Suppose we want a crystal with a refractive index of 2.65, give or take 0.03, among 14 crystals that contain scandium. We calculate the refractive index of the candidates one by one with PBEsol, using VASP 6.6.1. For each candidate, the minimum direct gap is known from previous calculations. These values are collected here.

| candidate | structure | minimum direct gap (eV) |
|---|---|---|
| ScGaO3 | cubic perovskite | 2.2 |
| ScOF | R-3m | 4.5 |
| MgScSe2I | I-4m2 | 1.8 |
| ScAlO3 | R-3c | 4.0 |
| ScAl2InN4 | R-3m | 2.3 |
| YScAl2N4 | P-42m | 1.7 |
| ScGaCu2O4 | C2/m | 1.4 |
| ScAl2GaN4 | Cm | 3.2 |
| ScNbO4 | I-4m2 | 2.3 |
| ScAs | zinc blende | 1.5 |
| LaScAl2O6 | Imm2 | 3.7 |
| Sc2TaNbO8 | P2 | 3.7 |
| Sc2AgAsSe2 | I-4m2 | 1.4 |
| ScZn2PN4 | I-4 | 3.1 |

For crystals that contain scandium, earlier results show that the minimum direct gap and the refractive index mostly move in opposite directions, so that a larger minimum direct gap goes with a lower refractive index. We used this trend to pick the next candidate.

The calculation for ScAlO3, the first candidate, gives 2.15.

That is too low. The next candidate should have a smaller minimum direct gap, so we choose ScGaO3, with 2.2 eV, and obtain 2.67.

So this is the crystal that was sought, and the search ends at this point.